The task: find the strain along [010] under uniaxial stress at which Rb2NiTe2 (Immm) has a uniaxial stress of -0.24 GPa, within 0.06 GPa. We use PBE in the unnamed plane-wave code for each run. Pick from -2, -1, +1 and +2 %. Those are the only settings we can run.

We start at +2 %. The result is 0.54 GPa.

With the value too high, we look to what we know: more stretching needs more tensile stress. This points to -1 %, which gives -0.28 GPa.

At -1 %, the value is -0.28 GPa. That meets the target of -0.24 GPa. It took two runs.